Goal: among 9 crystals that contain copper, a crystal with a Young's modulus of 55 GPa (within 3 GPa). Each candidate was run singly with PBEsol in Quantum ESPRESSO.

Values of volume per atom from earlier calculations, one per candidate:

```
candidate           volume per atom (Å³)
CuIr3 (Cu3Au type)                  13.6
Al3Cu (Cu3Au type)                  14.7
Cu3Au (Cu3Au type)                  12.8
Ti2CuRu (P4/mmm)                    14.0
Ti3Cu (Pm-3n)                       14.9
TiTaCu2 (Pmmm)                      14.0
LaCu2 (P6/mmm)                      19.7
Y3Cu2Au (P-3m1)                     20.9
ZnBe2Cu3 (P-3m1)                    10.5
```

For crystals that contain copper, earlier results showed volume per atom and Young's modulus moving in opposite directions: where the volume per atom was larger, the Young's modulus was mostly lower. The candidates were chosen accordingly. First candidate: Ti2CuRu. Its Young's modulus came out as 182 GPa. To bring the value down toward the target, a larger volume per atom was tried: LaCu2, at 19.7 Å³, which gave 55 GPa. Its result lay within the tolerance, so this was the crystal looked for. The search ended after two runs.